**Finding the biaxial strain in the (0001) plane that gives Ba4Ta2O9 (P6_3/m) the density we want**

The question was at which biaxial strain in the (0001) plane the density of Ba4Ta2O9 (P6_3/m) reaches 6.634 g/cm³, within 0.020 g/cm³. I answered it with r2SCAN calculations in the unnamed code. Runs are possible at -2.4, -1.2, 0, +1.2 and +2.4 % and at no setting in between.

Starting at 0 %, the calculation gave 6.591 g/cm³. With the current value too low, and given that stretching a crystal usually lowers its density, the sensible next step was −2.4 %. It produced 6.750 g/cm³. The last two runs, joined by a straight line, point to roughly −0.6 %. I used −1.2 %, the closest available, and it gave 6.666 g/cm³. Neither of the adjacent settings −1.2 % and 0 % gets within the tolerance, although 6.634 g/cm³ lies between what they give. The best of them is −1.2 %, with 6.666 g/cm³. By linear interpolation the target would be reached at about −0.7 %, which is not one of the available settings.